The aim is to find, among 13 crystals of space group I-4m2, one with a Fermi velocity of 9.2 ×10⁵ m/s within 0.2 ×10⁵ m/s. Candidates are calculated one by one using PBE in CP2K.

Each candidate's mean nearest-neighbour distance has already been calculated. The values are summarised in the table below.

| candidate | mean nearest-neighbour distance (Å) |
|---|---|
| AlCuPt2 | 2.68 |
| AlCuAg2 | 2.78 |
| MgCdSi | 2.84 |
| AlCuAu2 | 2.72 |
| PdSiGe | 2.64 |
| InSi | 2.80 |
| SnBi | 3.22 |
| PtGe | 2.60 |
| GaPb | 2.99 |
| GeSn | 2.89 |
| SiPb | 2.91 |
| PtSi | 2.49 |
| PdPtSi | 2.49 |

Earlier results for crystals of space group I-4m2 show that those with a larger mean nearest-neighbour distance mostly have a higher Fermi velocity, and this guides the choice of the next candidate.

1. The search starts with PtSi. Its Fermi velocity comes out at 7.4 ×10⁵ m/s.
2. Too low. The next choice is AlCuPt2, whose mean nearest-neighbour distance of 2.68 Å is larger, and it yields 6.3 ×10⁵ m/s.
3. The result for AlCuPt2 moved away from the target, contrary to the rule of thumb, so the mean nearest-neighbour distance does not determine the outcome on its own. The search continues. As the value falls short of the target, a crystal with a larger mean nearest-neighbour distance is chosen next. This is GaPb, at 2.99 Å, and the result is 10.2 ×10⁵ m/s.
4. Drawing a straight line through the two most recent results points to a mean nearest-neighbour distance near 2.91 Å. We therefore try SiPb (2.91 Å) and obtain 11.7 ×10⁵ m/s.
5. Unexpectedly, SiPb moves the result away from the target, indicating that more than the mean nearest-neighbour distance is at work. Further candidates are therefore calculated. Since the value is too high, AlCuAu2 is tried next because of its smaller mean nearest-neighbour distance of 2.72 Å. Its result is 9.1 ×10⁵ m/s.

That matches the target within the tolerance, and the search stops.